This search seeks the strain along [0001] under uniaxial stress at which the density of TaVN2 (P-6) equals 10.304 g/cm³ within 0.010 g/cm³, computed with PBE in VASP. Calculations are available only at -0.75, 0, +0.75 and +1.5 %.

A first calculation at 0 % yields 10.334 g/cm³.

With the value too high, the next step follows from physics: stretching a crystal usually lowers its density. Hence +0.75 %, giving 10.284 g/cm³. The neighbouring settings 0 % and +0.75 % bracket the target of 10.304 g/cm³, but neither result is within tolerance. The closest is +0.75 %, with 10.284 g/cm³. Linear interpolation between the two reaches the target at about +0.45 %.